Matching a target maximum zone-centre phonon frequency without LO shift within a set of crystals that contain zinc

The task is to identify which of 14 crystals that contain zinc has a maximum zone-centre phonon frequency without LO shift of 187.56 cm⁻¹, within 20.00 cm⁻¹. The maximum zone-centre phonon frequency without LO shift is calculated with PBE in VASP, one candidate at a time. Values of the volume per atom from earlier calculations are listed below for all candidates.

```json
[
  {"candidate": "Mg2ZnCdSe4", "structure": "P4mm", "volume per atom (Å³)": 21.350},
  {"candidate": "ZrZnO3", "structure": "R3c", "volume per atom (Å³)": 12.060},
  {"candidate": "Zn3Ga2O6", "structure": "R3m", "volume per atom (Å³)": 11.597},
  {"candidate": "Ba3Nb2ZnO9", "structure": "P-3m1", "volume per atom (Å³)": 14.059},
  {"candidate": "Zn2Hg2SeS3", "structure": "Pm", "volume per atom (Å³)": 24.267},
  {"candidate": "Zn2CdHg2S5", "structure": "Imm2", "volume per atom (Å³)": 23.850},
  {"candidate": "Zn5CdSe2S4", "structure": "P3m1", "volume per atom (Å³)": 22.237},
  {"candidate": "ZnCdSe2", "structure": "P-4m2", "volume per atom (Å³)": 26.562},
  {"candidate": "MgZnCd2Te4", "structure": "I-4", "volume per atom (Å³)": 33.997},
  {"candidate": "MgZnGa4O8", "structure": "F-43m", "volume per atom (Å³)": 10.814},
  {"candidate": "Zn2Cd4TeS5", "structure": "P3m1", "volume per atom (Å³)": 25.616},
  {"candidate": "ZnBeS2", "structure": "I-42d", "volume per atom (Å³)": 17.102},
  {"candidate": "ZnCu2", "structure": "I4/mmm", "volume per atom (Å³)": 12.739},
  {"candidate": "Zn3HgSeS3", "structure": "P3m1", "volume per atom (Å³)": 22.626}
]
```

Since earlier results for crystals that contain zinc show a lower maximum zone-centre phonon frequency without LO shift mostly where the volume per atom is larger, the candidates are chosen with this in view.

The search begins with MgZnGa4O8, which gives 659.77 cm⁻¹.

The value is above the target. A larger volume per atom is therefore sought, and ZnCdSe2 (26.562 Å³) is calculated next, giving 184.70 cm⁻¹.

Accordingly, this is the crystal sought, and the search is concluded.